### Finding the strain along [010] under uniaxial stress that gives Zn8SeS7 (Pm) a chosen mean nearest-neighbour distance

At which strain along [010] under uniaxial stress does the mean nearest-neighbour distance of Zn8SeS7 (Pm) come to 2.3674 Å, within 0.0003 Å? The following runs with PBE in VASP settle this. The workflow can run calculations only at -1.5, 0, +1.5 and +3 %.

A first run at 0 % yields 2.3640 Å. The current value is too low. Since stretching a crystal usually moves its atoms apart, the next setting has to lie on the side that corrects this, which is +1.5 %. It gives 2.3666 Å. That step helped but did not reach the target. A run further on, at +3 %, gives 2.3673 Å. Since this is close enough to 2.3674 Å, within the tolerance, no further runs are needed. The search took three runs in total.